**A search among crystals that contain zinc for a prescribed effective electron mass**

This study searches 12 crystals that contain zinc for an effective electron mass of 0.377 mₑ within 0.030 mₑ. Each candidate is evaluated in turn with PBE as implemented in CP2K 2026.2. Structural relaxation was carried out beforehand at the PBEsol level. For each candidate, the band gap is already available from earlier calculations and is reported below.

| candidate | structure | band gap (eV) |
|---|---|---|
| MgZnW2O8 | P2 | 3.087 |
| MgZn3Se4 | Pm | 1.508 |
| Sc3Zn2AlO8 | R-3m | 3.344 |
| ZnSeO3 | Pbca | 4.056 |
| MgZnCd2Te4 | P222_1 | 1.274 |
| Zn2Al3InSe8 | C2 | 1.801 |
| MgZn5Te6 | R3 | 1.308 |
| MgZnH2F2 | Cmmm | 1.061 |
| Mg2Zn3SeS4 | R3m | 1.816 |
| Mg3ZnO4 | C2/m | 3.168 |
| HfZnO3 | R3c | 3.659 |
| MgZnO2 | Pmc2_1 | 2.023 |

For crystals that contain zinc, earlier data suggest that the effective electron mass is mostly larger where the band gap is larger, which is used to direct the search. We begin with MgZn5Te6, for which the effective electron mass is 0.097 mₑ. Since the result lies below the target, the next candidate should have a larger band gap. The choice is MgZnO2 (2.023 eV), giving 0.264 mₑ. The result is below the target, so Mg3ZnO4, with a larger band gap of 3.168 eV, is calculated next and gives 0.308 mₑ. With the value too low, a larger band gap is sought, and Sc3Zn2AlO8 (3.344 eV) is selected. It returns 0.387 mₑ. The target is reproduced within the tolerance, and this crystal is accordingly selected.